The search covers 15 crystals of space group Cm and looks for a band gap of 2.0 eV within 0.2 eV. Each candidate is calculated in turn with SCAN in VASP. Geometries were relaxed with PBE in a preceding step. Known mean atomic mass for all candidates:

| candidate | mean atomic mass (u) |
|---|---|
| Ga3InO6 | 42 |
| Zn2Cd3TeSe4 | 91 |
| Al3BSb4 | 72 |
| Lu2SiGeO7 | 51 |
| BaSrTi2O6 | 42 |
| Ga2In2Sb3As | 101 |
| HfSnC2 | 80 |
| Si4SN4O | 22 |
| In2SiGeO7 | 40 |
| Si2Pb | 88 |
| Si2GeSn3C6 | 46 |
| Si2Ge | 43 |
| Si2Sn | 58 |
| Sc3GaN4 | 33 |
| Al2GaBAs4 | 54 |

Among crystals of space group Cm, earlier results show that a higher mean atomic mass mostly goes with a smaller band gap. This guides the choice of candidates.

First, Zn2Cd3TeSe4 is calculated. Its band gap is 0.9 eV.

The result lies below the target, so the search moves to a lower mean atomic mass. Al3BSb4, at 72 u, gives 0.0 eV.

The step to Al3BSb4 led away from the target, which shows that mean atomic mass is only a rough guide. The search proceeds. Since the value is too low, the next candidate is Si2Ge, whose mean atomic mass is lower (43 u). Result: 0.7 eV.

Too low. A candidate with a lower mean atomic mass is next, Si4SN4O (22 u), which gives 5.2 eV.

The last two results give a linear estimate of about 37 u for the mean atomic mass, so In2SiGeO7, at 40 u, is next. It gives 2.7 eV.

To lower the result, Ga3InO6 is tried, with a higher mean atomic mass of 42 u. It gives 2.1 eV.

This is the crystal being looked for. The search ends after six runs.